At what biaxial strain in the (001) plane does the density of Rb2NaBiCl6 (P4/mmm) come to 2.921 g/cm³, within 0.006 g/cm³? To answer this, we ran calculations with PBE in VASP at a sequence of settings. The set of settings we were able to run comprises -1, 0, +1 and +2 % and nothing else.

At -1 %, the first calculation returned 3.046 g/cm³.
Since stretching a crystal usually lowers its density, and the value found so far was too high, the search shifted to 0 %, where the result was 3.003 g/cm³.
The last two runs, joined by a straight line, point to about +1.9 %. At +2 %, the nearest setting we could use, the calculation gave 2.918 g/cm³.
Since this is within the tolerance, the search was complete.